### Search over pressure for a target band gap in Li2O (antifluorite)

At which pressure does Li2O (antifluorite) attain a band gap of 4.962 eV, within 0.010 eV? The question was addressed by a series of PBEsol calculations in VASP. Only the settings 0, 2, 4 and 8 GPa can be used for the runs.

Starting at 0 GPa gave 4.857 eV. The first run was made at the extreme end of the available settings, and its result was too low. Only settings on one side therefore remain, and 2 GPa was taken next. It gave 4.897 eV. A linear estimate from the last two results places the target near 5.2 GPa. The closest available setting is 4 GPa, which gave 4.934 eV. This moved towards the target without reaching it. Continuing in the same direction, 8 GPa gave 5.000 eV. No setting meets the target. The target of 4.962 eV lies between the results for the neighbouring settings 4 GPa and 8 GPa, but neither is within the tolerance. The closest result, 4.934 eV, was obtained with 4 GPa. Linear interpolation between the two results reaches the target at about 5.7 GPa.